### Pressure needed for a chosen lattice parameter b in MgCd4O5 (Cm)

We look for the pressure at which MgCd4O5 (Cm) has a lattice parameter b of 3.4497 Å. A deviation of up to 0.0060 Å is accepted. Each run is a PBEsol calculation with the unnamed plane-wave code. The list of possible settings is fixed: 0, 2.5, 5 and 10 GPa. Runs at other settings are not possible.

The first run, at 0 GPa, gives 3.4796 Å.

So far the result is too high. From physics, pressure usually shortens the lattice parameters. The next setting is chosen on the side this points to. 5 GPa gives 3.4205 Å.

The last two runs suggest, by a straight line, a setting of about 2.5 GPa. The closest we can use is 2.5 GPa. It gives 3.4496 Å.

The result falls within the tolerance. The search is done, with three runs in total.

The runs above are summed up in the next table. Rows follow the order of the runs.

| pressure (GPa) | b (Å) |
|---|---|
| 0 | 3.4796 |
| 5 | 3.4205 |
| 2.5 | 3.4496 |